A crystal with a chosen electron affinity from among single layers

The question here is which of 12 single layers has an electron affinity of 4.218 eV, within 0.100 eV. The electron affinity is calculated with PBE in Quantum ESPRESSO, for one candidate at a time.

The band gap of each candidate is already known from earlier calculations and is listed in the following table.

```
candidate     band gap (eV)
GeSnSe4               0.262
CrMoSn2Te6            0.243
HfO2                  4.932
HfPt2S6               1.569
Bi4Sb2Te3Se6          0.883
BaGeO2                2.070
In6TeSe3S2            1.403
Nb2InBiSe4S4          0.420
MgZnCl4               4.493
Au2SO4                1.665
HfIN                  1.045
SrBi2O4               2.820
```

Earlier results for single layers show that those with a larger band gap mostly have a smaller electron affinity. This guides the choice among the candidates. Taking GeSnSe4 as the first candidate, we obtain an electron affinity of 5.546 eV. To bring the result down, a crystal with a larger band gap is chosen, namely Au2SO4 at 1.665 eV, and it yields 4.275 eV. This is the crystal that was sought, and the search ends here.